The task is to identify which of 10 crystals of two elements has a c-axis lattice thermal conductivity at 300 K of 121.70 W/(m K), within 5.00 W/(m K). The c-axis lattice thermal conductivity at 300 K is calculated with PBEsol in VASP, one candidate at a time.

Values of the transverse speed of sound from earlier calculations are listed below for all candidates.

```
candidate  structure  transverse speed of sound (km/s)
ZnS           P6_3mc                               2.9
ScN         P6_3/mmc                               4.4
MgTe             R3m                               1.7
GeO2        I4_1/amd                               4.0
SiSn        wurtzite                               2.9
Si9Ge            I-4                               4.8
BAs         wurtzite                               5.0
LaCl3         P6_3/m                               2.2
Ca3Sb2         P-3m1                               2.1
HgS         wurtzite                               1.4
```

Since earlier results for crystals of two elements show a higher c-axis lattice thermal conductivity at 300 K mostly where the transverse speed of sound is higher, the candidates are chosen with this in view.

1. GeO2 is calculated first. Its c-axis lattice thermal conductivity at 300 K is 28.67 W/(m K).
2. The value is below the target. A higher transverse speed of sound is therefore sought, and ScN (4.4 km/s) is calculated next, giving 120.91 W/(m K).

The calculation for ScN gives 120.91 W/(m K), which meets the target. The search thus ends after two runs.